The task is to find a crystal with a degree of spin polarisation near the Fermi level of 55.2 %, within 1.0 %, among 12 crystals that contain palladium. Each candidate is calculated separately with PBEsol in VASP 6.6.1.

The volume per atom of each candidate has been calculated before. The table that follows reports these results.

```
candidate    structure  volume per atom (Å³)
Co2Pd3Pt2Si         Pm                13.469
Fe2Pd             C2/c                12.651
Ni6PdPt           Pmm2                11.596
Mn4AlPd2Bi          Cm                15.131
Co3Pd2            R-3m                12.297
NiPdPt            P3m1                13.539
MnFePdPt          Pmmm                13.507
CoNi2Pd          P-6m2                11.641
NiPd            P6/mmm                14.385
FePd3             Cmmm                13.986
Ni2PdPt           Pmmm                12.720
CoCuPd           P-3m1                12.317
```

Among crystals that contain palladium, a larger volume per atom has in earlier results mostly gone together with a lower degree of spin polarisation near the Fermi level. The search draws on this tendency.

We begin with Co3Pd2, which gives 68.0 %.

This is too high, so a crystal with a larger volume per atom comes next. It is NiPdPt, with a volume per atom of 13.539 Å³, and it gives 58.5 %.

A linear estimate gives a volume per atom of about 13.970 Å³ for the target. Of the candidates left, FePd3 lies closest, at 13.986 Å³. It gives 61.4 %.

Against the rule of thumb, FePd3 lies further from the target than before. The volume per atom is therefore not the only influence. The search goes on. Since the value is too high, the next candidate should have a larger volume per atom. For NiPd (14.385 Å³), the result is 55.8 %.

This meets the target of 55.2 % within the tolerance. The crystal sought has been found after four runs.